**Uniaxial strain along x needed for a chosen shortest interatomic distance in Zn (hcp)**

At what uniaxial strain along x does the shortest interatomic distance of Zn (hcp) reach 2.537 Å, within 0.005 Å? Calculations with PBEsol in the unnamed plane-wave code were used to find out. Bear in mind that we can only look at -3, -2, -1.5, -1, -0.5, 0, +0.5, +1, +1.5, +2, +2.5 and +3 %, since those are the settings for which runs can be done here.

Starting from 0 %, the first result is 2.613 Å.

The value so far is too high. Since stretching a crystal usually moves its atoms apart, the next setting to try is -1.5 %, which gives 2.574 Å.

A straight-line estimate through the last two runs lands at about -2.92 %. Since -3 % is the nearest available setting, that was run next, giving 2.535 Å.

This is within the tolerance of the target, so the search stops here after three runs.

All runs mentioned so far are collected in the following table, in the order they were carried out.

| strain (%) | shortest distance (Å) |
|---|---|
| 0 | 2.613 |
| -1.5 | 2.574 |
| -3 | 2.535 |